For BaSnSO2 (P4/mmm), the question is what pressure gives a lattice parameter a of 4.15 Å, within 0.01 Å. Runs at different settings were calculated in Quantum ESPRESSO with PBEsol. Only a fixed set of settings is available for the runs, namely 0, 2, 4 and 8 GPa.

The value at 4 GPa, the first setting tried, is 4.18 Å. Because pressure usually shortens the lattice parameters, and the value at this point is too high, it makes sense to move to 8 GPa. This run gave 4.15 Å. This is within the tolerance of the target, so the search ends here.